We searched 11 crystals that contain sulfur for one with a Debye temperature of 515.5 K, to within 10.0 K. Candidates were calculated one after the other with PET-OMat-S+D3(BJ) in UPET.

The mean atomic mass of every candidate is known in advance and is listed below.

| candidate | structure | mean atomic mass (u) |
|---|---|---|
| LiGa2AgS4 | I-42m | 47.8 |
| Cd2SeS | I-42d | 84.0 |
| Cd8TeSe6S | F-43m | 95.8 |
| LiAl5S8 | F-43m | 28.5 |
| In3BiS6 | P2_1/m | 74.6 |
| Li2S | antifluorite | 15.3 |
| ZnBe3Te2S2 | R3m | 51.5 |
| Na2Se2S | Cmc2_1 | 47.2 |
| ZnCd8Hg3Se10S2 | P1 | 100.8 |
| ZnCd3Se3S | Amm2 | 83.9 |
| LuVS4 | I4_1/amd | 59.0 |

For crystals that contain sulfur, earlier results indicate that the Debye temperature is mostly lower where the mean atomic mass is higher. The choice of candidates follows this trend.

The search begins with LiGa2AgS4. Its Debye temperature is 293.7 K. The result falls short of the target, which points to a crystal with a lower mean atomic mass. For LiAl5S8, with 28.5 u, the value is 514.0 K. This crystal therefore meets the requirement, and no further candidates need to be calculated.